We want to find, among 10 crystals that contain tungsten, a crystal whose formation energy is -0.83 eV/atom, allowing 0.04 eV/atom. The formation energy is calculated for one candidate after another with r2SCAN+D3(BJ) in GPAW 26.7.0. The table below lists the known mean atomic mass of each candidate.

| candidate | structure | mean atomic mass (u) |
|---|---|---|
| TaWS4 | P-6m2 | 82.17 |
| ReWMo2P4I4 | Pm | 99.45 |
| NbWTeSe3 | P3m1 | 106.88 |
| TaW2SnS8 | P3m1 | 76.98 |
| W2TeSe2S | Cm | 114.21 |
| W3MoTe2Se6 | Pm | 114.71 |
| W4TeSe4S3 | Cm | 106.25 |
| ReWS4 | P-3m1 | 83.05 |
| WTe2 | Pmn2_1 | 146.35 |
| VWMo2S8 | Pmm2 | 56.93 |

We are guided by earlier results for crystals that contain tungsten, in which those with a higher mean atomic mass mostly show a higher formation energy. For W2TeSe2S, the first candidate, the formation energy is -0.57 eV/atom. The result exceeds the target. Next comes ReWMo2P4I4, with a lower mean atomic mass of 99.45 u, and it gives -0.02 eV/atom. The result for ReWMo2P4I4 moved away from the target, against the rule of thumb, so the mean atomic mass is not all that counts. We continue with the search. Since the value is too high, we pick a candidate with a lower mean atomic mass. That is VWMo2S8, at 56.93 u, which yields -1.05 eV/atom. Too low. The next candidate, TaW2SnS8, has a higher mean atomic mass of 76.98 u and gives -0.82 eV/atom. The search is complete after four runs, since this crystal meets the requirement.